Among 14 crystals that contain tantalum, the workflow searches for one with a mean nearest-neighbour distance of 2.0328 Å within 0.0300 Å. The mean nearest-neighbour distance is obtained from MACE-MPA-0 calculations in MACE, one candidate at a time.

Each candidate's mean atomic mass is already known. The table below lists these values.

```
candidate            mean atomic mass (u)
Zr3TaC4 (P-6m2)                     62.83
LuYTa2O8 (P2)                       62.81
TaVMoC3 (P3m1)                      60.65
TaFeS4 (Cmmm)                       60.84
ZrTa2Ge3 (P-3m1)                   111.84
TaFePb2O6 (C2/m)                    74.72
Ta2Co11NiMo2 (Amm2)                 78.80
TaNbCu2O6 (R-3)                     49.69
ZrTiTaV (Pmm2)                      92.75
Ta2V2CN3 (P3m1)                     64.73
TaMoC2 (R-3m)                       75.23
Ta2VC3 (Immm)                       74.81
HfTi2TaO8 (Pm)                      48.60
TaIr2MoSi2 (Pmn2_1)                119.58
```

In earlier results for crystals that contain tantalum, the mean nearest-neighbour distance mostly rises with the mean atomic mass, so that a higher mean atomic mass goes with a larger mean nearest-neighbour distance. The candidates are chosen accordingly.

1. The first crystal to be calculated is HfTi2TaO8, and the result is 1.9829 Å.
2. To bring the value up, the next candidate should have a higher mean atomic mass. The choice is TaNbCu2O6, at 49.69 u, which gives 2.0153 Å.

This value matches 2.0328 Å within the tolerance, so this crystal is the one that was looked for.